Suppose we want the mean nearest-neighbour distance of InAs (zinc blende) to be 2.684 Å, give or take 0.001 Å. What strain along [111] under uniaxial stress is needed? Calculations with PBE, using VASP 6.6.1, will tell us. You cannot pick any setting you like, though. A run can be carried out at -0.75, 0, +0.75 and +1.5 % only.

Starting at 0 %, we obtain 2.680 Å. So far the value is too low. Since stretching a crystal usually moves its atoms apart, the next setting to try is +0.75 %, which gives 2.682 Å.

The last two runs define a straight line, which crosses the target near +1.50 %. The closest setting on offer is +1.5 %. It gives 2.684 Å. This lies within the tolerance, so the search is finished after three runs.